Target mean nearest-neighbour distance: candidates among crystals that contain sulfur

Which of 11 crystals that contain sulfur has a mean nearest-neighbour distance of 2.848 Å, within 0.030 Å? We calculate the mean nearest-neighbour distance one candidate at a time with PBE in VASP 6.6.1.

The mean atomic masses of the candidates, known in advance, are:

| candidate | structure | mean atomic mass (u) |
|---|---|---|
| MgZnS2 | P-4m2 | 38 |
| Al4SbPS3 | P-6m2 | 40 |
| YTlSeS | R3m | 101 |
| VCu3SeS3 | R3m | 52 |
| InTl2SbS4 | P-42c | 97 |
| Ta3SbS10 | Pm | 70 |
| Hg3Pb3Se4S2 | P4mm | 134 |
| Li4Sc2TaNbS8 | C2/m | 41 |
| MgFeS2O8 | Amm2 | 23 |
| Hg4Te2SeS | P2/m | 146 |
| HgSn3S4 | R-3m | 86 |

For crystals that contain sulfur, earlier results link a higher mean atomic mass to a larger mean nearest-neighbour distance in most cases. Candidates are picked with this in mind.

Starting with Hg4Te2SeS, we obtain 2.914 Å. The result exceeds the target. We move to a lower mean atomic mass and take Hg3Pb3Se4S2 (134 u), which yields 2.833 Å. That meets the target of 2.848 Å within the tolerance. The search ends here, after two runs.